This section asks which biaxial strain in the (001) plane gives Zn5TeSeS3 (Imm2) a mean nearest-neighbour distance of 2.3953 Å, within 0.0006 Å, and answers it with r2SCAN calculations in VASP 6.6.1. Calculations can be done at -1.5, -1, -0.5 and 0 % and at no other setting.

The first value, obtained at 0 %, is 2.4003 Å. It is known that stretching a crystal usually moves its atoms apart. With the current value too high, the search continues at -1 %, which yields 2.3934 Å.

A straight line through the two latest results crosses the target near -0.72 %. The closest available setting is -0.5 %, and it yields 2.3966 Å. Since -1 % and -0.5 % are neighbours and their results bracket 2.3953 Å without either falling within the tolerance, the search stops here. Of the two, -0.5 % is closer, at 2.3966 Å, and a straight line between them meets the target at about -0.70 %.